The aim is the strain along [100] under uniaxial stress at which HfSi (Pnma) has a transverse strain of 0.48 %, to within 0.06 %. Calculations use r2SCAN in VASP. The choice is limited to -2, -1, +1 and +2 %, since calculations are possible at these settings and at no others.

Starting at -1 %, the result is 0.29 %.

It is known that a crystal that is stretched in one direction usually shrinks across it. Because the current value is too low, the next run used -2 % and obtained 0.59 %.

Between the adjacent settings -2 % and -1 % the result crosses 0.48 %, but neither lands within the tolerance, so no available setting fits. The nearest result is 0.59 %, from -2 %. A straight line through both results meets the target at roughly -1.6 %.